The aim is to identify, from 12 crystals that contain cadmium, a crystal whose effective electron mass equals 0.10 mₑ with a tolerance of 0.02 mₑ. Candidates are calculated one after another with PBE in GPAW 26.7.0. Previously computed values of the band gap are collected for all candidates in the following table.

```
candidate	structure	band gap (eV)
Cd10TeSe8S	C222	0.5
ZnCd5Se5S	Pm	0.5
ZnCdHg4Te6	C2	0.7
Cd4TeS3	Pmm2	0.4
MgCd3F8	Immm	3.4
Cs2CdFeGe6N6	Fm-3m	1.4
CdSiAs2	I-42d	0.4
CdTiO3	R-3	3.0
MgZn2CdS4	Pm	1.9
Zn6BeCdS8	P-42m	2.1
ZnCdSeS	Cm	1.0
Mg2Cd2Te2SeS	Pmm2	1.1
```

Among crystals that contain cadmium, previous calculations show that a larger band gap generally accompanies a larger effective electron mass. The selection is informed by this correlation. The first candidate, ZnCdHg4Te6, gives an effective electron mass of 0.35 mₑ. With the value too high, a smaller band gap is sought, and Cd4TeS3 (0.4 eV) is selected. It returns 0.09 mₑ. This crystal therefore meets the criterion of 0.10 mₑ, and the search concludes after two runs.